A scan over the biaxial strain in the (001) plane to reach a wanted mean nearest-neighbour distance for IrW (Pmma)

For IrW (Pmma), we look for the biaxial strain in the (001) plane at which the mean nearest-neighbour distance comes to 2.739 Å within 0.002 Å. All runs use PBE and are done in SIESTA 5.4.2. Runs can be done at -0.75, 0, +0.75 and +1.5 %, but not at any setting in between or beyond.

At +1.5 %, the first result is 2.773 Å. The current result is too high. Given that stretching a crystal usually moves its atoms apart, the setting +0.75 % is the sensible next step, and it yields 2.756 Å.

Drawing a straight line through the last two points puts the target near 0.00 %, so we run at 0 %, the closest setting available, and get 2.740 Å. That meets the target of 2.739 Å. The search is complete after three runs.

Here is the full list of runs, kept in the order in which we made them.

| strain (%) | mean nearest-neighbour distance (Å) |
|---|---|
| 1.5 | 2.773 |
| 0.75 | 2.756 |
| 0 | 2.740 |